Dependence of the lattice parameter b of Ta2MoO8 (Cmm2) on pressure

For Ta2MoO8 (Cmm2), the pressure is sought that gives a lattice parameter b of 20.40 Å to within 0.03 Å. Each setting is evaluated with PBEsol in VASP 6.6.1. Runs can be carried out at 0, 5, 10 and 15 GPa, and at no other settings.

A first calculation is made at 0 GPa and gives 20.63 Å. Given that pressure usually shortens the lattice parameters, and that the present value is too high, the setting 5 GPa follows. Its result is 20.48 Å. A straight line through the last two runs reaches the target at about 7.7 GPa. The nearest available setting is 10 GPa, which gives 20.34 Å. The target 20.40 Å falls between the results for 5 GPa and 10 GPa, which are adjacent settings. Both miss the tolerance. Closest: 10 GPa, at 20.34 Å. A straight line between the two results crosses the target near 7.9 GPa.

A complete record of the runs, in the order they were made, is given below.

| pressure (GPa) | b (Å) |
|---|---|
| 0 | 20.63 |
| 5 | 20.48 |
| 10 | 20.34 |